# Finding the pressure at which AlNi2W (Heusler) reaches the wanted density

The question was what pressure brings the density of AlNi2W (Heusler) to 10.972 g/cm³, give or take 0.040 g/cm³. I searched for the answer with PBEsol in Quantum ESPRESSO. Of all the settings, only 0, 4, 8, 12 and 16 GPa are open to me for runs.

Starting at 0 GPa, I got a value of 10.901 g/cm³. The last result was too low, and since pressure raises the density, 8 GPa was the sensible next setting. That run gave 11.254 g/cm³. The results at 0 GPa and 8 GPa enclose the target, and a run at 4 GPa between them gave 11.081 g/cm³. I could not find a setting within the tolerance. The target, 10.972 g/cm³, lies between what I got for 0 GPa and for 4 GPa, which are next to each other in the list. 0 GPa is closer, with 10.901 g/cm³, and linear interpolation suggests the target would be reached near 1.6 GPa.

Here is the full list of runs, in the order I ran them.

```
pressure (GPa),density (g/cm³)
0,10.901
8,11.254
4,11.081
```